The question considered here is which of 10 crystals of four elements reaches a mean nearest-neighbour distance of 2.404 Å to within 0.020 Å. Calculations in VASP 6.6.1 with r2SCAN address it, candidate by candidate. Values of the mean atomic mass, available beforehand for every candidate, are collected in the table below.

| candidate | structure | mean atomic mass (u) |
|---|---|---|
| BaSrHf2O6 | Fm-3m | 68 |
| Al2GaInN4 | Pm | 37 |
| BeCdSn2As4 | I-42m | 82 |
| CoWPb2O6 | Fm-3m | 75 |
| TaNbAg2O6 | C2 | 59 |
| HfTiMoN3 | Pm | 61 |
| Ti2GePbO6 | P4mm | 47 |
| AlBPN | Pmc2_1 | 21 |
| Ti2NbWSi4 | Pmm2 | 61 |
| Na2SrSiS4 | I-42m | 36 |

For crystals of four elements, previous results suggest that the mean atomic mass and the mean nearest-neighbour distance tend to rise together: those with a higher mean atomic mass mostly have a larger mean nearest-neighbour distance. This serves as a guide in the present search.

1. For HfTiMoN3, the first crystal considered, the mean nearest-neighbour distance comes out as 2.109 Å.
2. This value is too low, so a crystal with a higher mean atomic mass is considered next: CoWPb2O6, whose mean atomic mass is 75 u. It gives 2.119 Å.
3. Since the result falls short of the target, the next candidate is chosen with a higher mean atomic mass. This is BeCdSn2As4, with a mean atomic mass of 82 u, and its calculation yields 2.407 Å.

With this result, the crystal sought has been found, the target of 2.404 Å having been met after three runs.